The aim is to find, among 8 crystals of three elements, a crystal with a minimum direct gap of 1.2 eV, to within 0.1 eV. Each candidate is calculated in turn with PBEsol+D3 in GPAW. All calculations start from structures relaxed with LDA.

For guidance, here is the mean atomic mass of each candidate, known beforehand.

```
candidate         mean atomic mass (u)
Al2GaN3 (P6_3mc)                 27.62
Al4GaSb5 (Imm2)                  78.65
Al4GaAs5 (Imm2)                  55.23
Al2GaP3 (P3m1)                   36.10
Al4GaP5 (Imm2)                   33.25
InAlN2 (P3m1)                    42.45
CsTlCl3 (Fm-3m)                  88.73
GaIn2P3 (I-4m2)                  65.38
```

Among crystals of three elements, a higher mean atomic mass has mostly gone with a smaller minimum direct gap in earlier results. This guides which candidate I try next. I start with Al2GaN3, which gives 3.4 eV. Above the target, so the next candidate should have a higher mean atomic mass. CsTlCl3, at 88.73 u, gives 1.1 eV. The result is close enough to 1.2 eV. I take this crystal as the answer.